## Biaxial strain in the (010) plane as a means of setting the density of ZrHfSn2Se8 (C2)

The aim is to find, by calculation with PBEsol in GPAW 26.7.0, the biaxial strain in the (010) plane for which the density of ZrHfSn2Se8 (C2) equals 5.28 g/cm³ within 0.01 g/cm³. Calculations are available at -3, -2, -1 and 0 % and at no other settings.

The search opens with a run at -3 %, which gives 5.39 g/cm³. It is known that stretching a crystal usually lowers its density. Given a value that is too high, the search turns to -2 %, where the result is 5.33 g/cm³. Fitting a straight line to the last two runs gives an estimate of about -1.2 % for the target. With -1 % as the nearest available setting, the result is 5.28 g/cm³. Since this falls within the tolerance, the search is complete.